In this example, the question is at which biaxial strain in the (0001) plane the volume per atom of Mg3TeSe2 (P3m1) reaches 28.3 Å³, within 0.1 Å³. To answer it, we run calculations with WC in SIESTA. Before you choose, check which settings are available. The calculations exist only for -1.5, -0.75, 0, +0.75 and +1.5 %.

Starting at 0 %, the result is 28.8 Å³. So far the value is too high. Since stretching a crystal usually gives it more volume, the next setting should lie on the side this points to, so we try -0.75 %. It gives 28.6 Å³.

From the last two runs, a linear estimate puts the target at roughly -1.88 %. We take -1.5 %, the nearest available setting, and obtain 28.3 Å³. That is within the tolerance of the target, so the search is finished.